**Solving for pressure: the band gap of WS2 (P6_3/mmc)**

For WS2 (P6_3/mmc), we search for the pressure at which the band gap equals 2.388 eV within 0.020 eV. All runs use PBE0-1/3 in VASP. The calculations start from structures already relaxed with r2SCAN+D3(BJ). The set of possible settings consists of 0, 2, 4 and 6 GPa and nothing in between.

The search begins at 0 GPa, which gives 2.563 eV.

We start at the end of the available settings, and the value comes out too high. The remaining settings all lie on one side, so we take 2 GPa next and find 2.387 eV.

The result meets the target 2.388 eV within the tolerance, and we stop here after two runs.

Interpolation between the runs puts exactly 2.388 eV at about 1.99 GPa.